**Picking from crystals that contain calcium a crystal with the right elastic constant C12**

Among 14 crystals that contain calcium, the aim was to find one whose elastic constant C12 is 28 GPa, give or take 3 GPa. Each candidate was calculated in turn with PBE, using VASP 6.6.1. Earlier calculations already give us the formation energy for every candidate, listed here:

```
candidate,structure,formation energy (eV/atom)
Ca2FeH6,Fm-3m,-0.537
CaMg2As2,P-3m1,-0.946
CaZrAl2O6,P4/mmm,-2.930
Ca2ZnCdS4,P4/mmm,-1.248
NaCaLaCl6,P312,-2.273
CaLi2MgP2O8,P-3,-2.622
Ca2GaCuSe4,I-42m,-1.042
Ca3ZnO4,P-6m2,-2.464
CaTiO3,cubic perovskite,-3.103
CaTiSeO2,P4/mmm,-2.309
CaMg2Bi2,P-3m1,-0.537
Ba2CaWO6,I4/m,-2.830
CaMg2Sb2,P-3m1,-0.717
CaCu5,P6/mmm,-0.127
```

Past results for crystals that contain calcium show the formation energy and elastic constant C12 moving in opposite directions for the most part, with a higher formation energy generally meaning a lower elastic constant C12. That shaped the order of the search.

Ca2FeH6 was calculated first and gave an elastic constant C12 of 24 GPa. The value falls short, which calls for a lower formation energy. CaMg2As2, with -0.946 eV/atom, gave 33 GPa. Going by a straight line through the last two results, the target should lie at a formation energy near -0.719 eV/atom. I chose CaMg2Sb2 (-0.717 eV/atom), the closest of those not yet tried, and got 27 GPa. So this is the crystal in question, and the search ended after three runs.